This entry determines, by calculations with PBEsol in GPAW, the biaxial strain in the (10-10) plane that brings the effective hole mass of Mg4SiGeO8 (P3m1) to 3.587 mₑ within 0.020 mₑ. Runs can be performed only at 0, +0.75, +1.5 and +2.25 %.

The search begins at +2.25 %, which gives 3.746 mₑ. At the extreme setting used first, the value was too high. This leaves only the settings on one side to be tried. The run at +1.5 % gives 3.639 mₑ. The previous step moved towards the target without reaching it. Continuing to 0 % yields 3.456 mₑ. A linear estimate from the last two results places the target near +1.07 %. The closest setting that can be used is +0.75 %, which yields 3.554 mₑ. The search ends without a setting within the tolerance. Neighbouring settings +0.75 % and +1.5 % give results on either side of 3.587 mₑ. Of these, +0.75 % is closer, with 3.554 mₑ. Interpolating linearly places the target at about +1.04 %.